Search over 14 crystals that contain gold for a density of 9.243 g/cm³, to within 0.400 g/cm³. Calculations: r2SCAN+rVV10 in the unnamed plane-wave code, one crystal at a time.

Each candidate's mean atomic mass, known beforehand, is listed below.

| candidate | structure | mean atomic mass (u) |
|---|---|---|
| ScAuO2 | P6_3/mmc | 68.5 |
| CdAuSb | P4/nmm | 143.7 |
| Au2Ge2Te5 | P-3m1 | 130.8 |
| AgAu | P4/mmm | 152.4 |
| InAu4 | P-6m2 | 180.5 |
| CsAuO | I4/mmm | 115.3 |
| NiAuSn6Bi2 | C2 | 138.6 |
| HfAu3 | R-3m | 192.3 |
| LuAuO2 | P6_3/mmc | 101.0 |
| AuSn | NiAs type | 157.8 |
| Cs4Ag3AuO4 | Fmm2 | 93.0 |
| Cs2AgAuO2 | Fmmm | 100.4 |
| Lu3ScAu4Sn4 | P-43m | 152.7 |
| LiAu8 | I4/mmm | 175.9 |

Earlier results for crystals that contain gold show that those with a higher mean atomic mass mostly have a higher density. Used this to choose the next candidate.

Started with CsAuO. Its density comes out at 7.353 g/cm³. That is below the target. Moved to a higher mean atomic mass with Au2Ge2Te5, at 130.8 u. Result: 8.614 g/cm³. Linear estimate from the last two results: target near a mean atomic mass of 138.5 u. Closest remaining candidate is NiAuSn6Bi2 (138.6 u). Result: 9.265 g/cm³. This is the crystal sought (target 9.243 g/cm³). Search stopped after three runs.